The pressure at which the elastic constant C11 of V (bcc) reaches 238.0 GPa, within 3.0 GPa, is sought here by calculations with PET-OMAD-S in UPET. The settings considered here are restricted to 0, 3, 6 and 12 GPa.

A first calculation at 0 GPa gives 214.2 GPa. The first calculation used the setting at one end of the range and gave a value below the target. The search was accordingly restricted to the remaining side, where 6 GPa yielded 238.3 GPa. With this value, the target of 238.0 GPa is met within the tolerance, so the search was ended after two runs. Exactly 238.0 GPa is estimated, by interpolation between the runs, to lie at about 5.93 GPa.